Finding the share of Ti replaced by Ta that gives TiSi (Cmmm) a target density of states near the Fermi level

The question here is at which share of Ti replaced by Ta the density of states near the Fermi level of TiSi (Cmmm) reaches 0.621 states/eV per atom, within 0.007 states/eV per atom, and we answer it with PBE calculations in GPAW. The settings open to us are 0, 25, 50, 75 and 100 %, and no runs are possible in between.

Starting from 75 %, the result is 0.448 states/eV per atom.

This is too low, and a single run does not tell us which way to go, so a second run is made at 100 %. It gives 0.430 states/eV per atom.

The last step went the wrong way, so the next run is on the other side, at 50 %. It gives 0.535 states/eV per atom.

Fitting a straight line through the two most recent results gives about 9 %, and the nearest setting, 0 %, yields 0.620 states/eV per atom.

With that, the result sits within the tolerance of the target, and the search closes after four runs.

Here is the full list of runs from this page, kept in the order we ran them.

| share replaced (%) | DOS within 0.4 eV of the Fermi level (states/eV per atom) |
|---|---|
| 75 | 0.448 |
| 100 | 0.430 |
| 50 | 0.535 |
| 0 | 0.620 |